The aim is a volume per atom of 14.52 Å³ (tolerance 0.01 Å³) for Al5InAs2N4 (Cm), to be reached by varying the strain along [001] under uniaxial stress. Calculations use PET-MAD-S 1.6 in UPET. Calculations are available only at -2.4, -1.2, 0, +1.2 and +2.4 %.

At 0 %, the initial calculation yields 14.61 Å³.

−1.2 % is chosen next because the value is too high and stretching a crystal usually gives it more volume. This run gives 14.57 Å³.

A straight line through the last two runs reaches the target at about −2.7 %. The nearest available setting, −2.4 %, gives 14.52 Å³.

The result is close enough to the target of 14.52 Å³, so no further runs are needed.